We asked at which share of N replaced by O the maximum gap near the Fermi level of GaAlN2 (P-4m2) reaches 1.8 eV, to within 0.1 eV, and answered this with PBEsol calculations in VASP. Only the settings 0, 6.25, 12.5 and 25 % are accessible in these calculations.

The search begins at 25 %, with a result of 1.6 eV. Because the first run was made at an extreme setting and its value came out too low, the search can move in one direction only. With 6.25 %, the result is 2.4 eV.

With the target between the values at 6.25 % and 25 %, the next setting is 12.5 %, between the two, giving 2.2 eV. Settings 12.5 % and 25 % are adjacent, and their results enclose the target of 1.8 eV. Neither is close enough, however. The best available choice is 25 %, which gives 1.6 eV. Drawing a straight line between the two results, one would expect the target near 20.8 %.